**The biaxial strain in the (11-20) plane that gives TaN (NiAs type) a chosen Fermi velocity**

The task is to find a biaxial strain in the (11-20) plane for TaN (NiAs type). At that biaxial strain in the (11-20) plane, the Fermi velocity should be 4.493 ×10⁵ m/s, within 0.020 ×10⁵ m/s. Calculations with PBEsol in GPAW answer this. Before these calculations, the structures were relaxed. The method for that step was r2SCAN. The settings at which a calculation may be performed are restricted to -1.5, -1, -0.5 and 0 %.

A first calculation at 0 % gives 4.058 ×10⁵ m/s.

An end setting was tried first, and the value was too low. The remaining settings all lie on one side of it. Next comes -1 %, which gives 4.328 ×10⁵ m/s.

Draw a straight line through the last two results. It meets the target near -1.61 %. The closest setting is -1.5 %, which gives 4.502 ×10⁵ m/s.

This is within the tolerance. The search ends here.